### Searching films with (110) faces for a target minimum direct gap

We search 11 films with (110) faces for a minimum direct gap of 0.930 eV, with a tolerance of 0.100 eV. Candidates are calculated one by one using r2SCAN in the unnamed plane-wave code.

The table below lists the mean nearest-neighbour distance of each candidate from earlier calculations.

| candidate | crystal structure | film | mean nearest-neighbour distance (Å) |
|---|---|---|---|
| InAs(110) | zinc blende | 10.9 Å | 2.63 |
| AlN(110) | zinc blende | 18.6 Å | 1.87 |
| CuBSe2(110) | I-42d | 7.4 Å | 2.10 |
| MgO(110) | rock salt | 10.4 Å | 2.04 |
| BN(110) | zinc blende | 7.6 Å | 1.51 |
| BeSnAs2(110) | I-42d | 11.9 Å | 2.34 |
| YTaO4(110) | C2/c | 4.7 Å | 1.93 |
| AgCl(110) | rock salt | 21.2 Å | 2.73 |
| GaAlAs2(110) | I-42d | 10.0 Å | 2.44 |
| SnO2(110) | Pbcn | 11.0 Å | 2.02 |
| CdSiBi2(110) | I-42d | 9.2 Å | 2.72 |

For films with (110) faces, earlier results link a larger mean nearest-neighbour distance to a smaller minimum direct gap in most cases. The choice of candidates follows this rule.

The search begins with CuBSe2(110), which gives 1.356 eV. Since the value is above the target, the next choice is BeSnAs2(110), whose mean nearest-neighbour distance is larger at 2.34 Å. The result is 1.004 eV. The search ends with this crystal, which meets the target after two runs.